## Finding the biaxial strain in the (100) plane that gives ZrTiO4 (Cmmm) the wanted mean nearest-neighbour distance

The task here is to find the biaxial strain in the (100) plane at which ZrTiO4 (Cmmm) has a mean nearest-neighbour distance of 2.0085 Å, allowing 0.0008 Å either way. The calculations use PBE in GPAW 26.7.0. The settings at which I am able to carry out runs are -1.6, -0.8, 0, +0.8 and +1.6 %.

At -0.8 % the calculation gives 2.0018 Å.

My result is too low at this point. Since stretching a crystal usually moves its atoms apart, the next setting should be 0 %. It gives 2.0060 Å.

The linear estimate from the last two runs puts the target at about +0.48 %. The nearest setting I can use is +0.8 %, and there I get 2.0101 Å.

I have to stop here without a setting that works. The target, 2.0085 Å, falls between the results for 0 % and +0.8 %, and these are adjacent settings. The nearer result belongs to +0.8 % (2.0101 Å). Linear interpolation gives about +0.49 % for the target.